Goal: find a crystal among 12 crystals of space group I-4m2 with a density of 2.46 g/cm³ ± 0.20 g/cm³. Each candidate gets its own PET-MAD-S 1.6 run in UPET 0.3.1. The candidates, with their mean atomic mass, which is known already:

| candidate | mean atomic mass (u) |
|---|---|
| Mg5TeS4 | 37.7 |
| MgCu2SeS2 | 49.1 |
| ScGaGeTe4 | 99.7 |
| AlGa4Sb5 | 91.5 |
| Al2BP3 | 26.3 |
| SiGe2 | 57.8 |
| SnBiSbS4 | 82.5 |
| InGeBiSe4 | 101.8 |
| TiMoC | 51.9 |
| CaMgNCl | 28.5 |
| Al5As2P3 | 37.8 |
| NbInSi2O8 | 32.7 |

Past results on crystals of space group I-4m2 point one way. A higher mean atomic mass usually comes with a higher density, and that helps decide what to try. Candidate 1 is NbInSi2O8, with a density of 5.10 g/cm³. Too high. Going to a lower mean atomic mass, I picked Al2BP3 (26.3 u), which gives 2.50 g/cm³. That matches the target of 2.46 g/cm³, and the search is done after two runs.